This search determines the biaxial strain in the (010) plane that gives Zn4TeSeS2 (Pmm2) a density of 5.01 g/cm³ within 0.01 g/cm³. Each run is a TPSS calculation in VASP. Results can be obtained for -3, -2, -1 and 0 %, and for no setting in between or beyond.

At 0 %, the first calculation gives 4.89 g/cm³. The next run uses -1 % and gives 4.95 g/cm³. It was chosen because the value so far is too low and stretching a crystal usually lowers its density. The last two runs define a straight line that meets the target at about -2.0 %. Running at the nearest available setting, -2 %, gives 5.01 g/cm³. This meets the target within the tolerance. The search ends after three runs.

The following table gives every run described above, in chronological order.

| strain (%) | density (g/cm³) |
|---|---|
| 0 | 4.89 |
| -1 | 4.95 |
| -2 | 5.01 |